The question addressed is which pressure gives MgO (rock salt) a band gap of 4.87 eV to within 0.01 eV. The answer comes from a series of PBEsol calculations in Elk 10.4.9. The available settings are 0, 1.5, 3 and 4.5 GPa, and runs at any other setting are not possible.

The initial run is made at 0 GPa and returns 4.61 eV. With the starting setting at the edge of what is available and its result below the target, the search can only proceed in one direction. It moves to 3 GPa, where the calculation returns 4.79 eV. Drawing a straight line through the two most recent results puts the target near 4.3 GPa, so the next run uses the closest available setting, 4.5 GPa, and obtains 4.88 eV. This meets the target within the allowed tolerance, and the search ends with three runs in total.